## Crystals that contain lanthanum: picking a crystal by its band gap

Among 11 crystals that contain lanthanum, you look for a band gap of 2.2 eV, with a tolerance of 0.2 eV. The calculations run one by one in the unnamed plane-wave code with r2SCAN.

The following table shows, for each candidate, the volume per atom that earlier calculations report.

```
candidate            volume per atom (Å³)
LaLuNb2S8 (I-4)                    23.578
La2NiSiTe6 (P4/mmm)                28.796
LaH (NiAs type)                    18.216
Ba2LaTaO6 (P4/mmm)                 16.718
La2TiZnO6 (Fm-3m)                  12.138
LaAl2GaO6 (R3)                     10.412
LaScO3 (R-3c)                      13.292
LaOF (R-3m)                        15.948
La5Pb3Cl (P6_3/mcm)                31.892
La2HSeSF (P-6m2)                   19.752
La2YAl3O9 (P4/mmm)                 10.571
```

The choice follows a trend from earlier results for crystals that contain lanthanum. Where the volume per atom is larger, the band gap is mostly smaller.

1. LaLuNb2S8 comes first, with a band gap of 1.2 eV.
2. To raise the value, you take La2HSeSF, with a smaller volume per atom (19.752 Å³), and obtain 2.3 eV.

The value is close enough to 2.2 eV, so this crystal is the answer.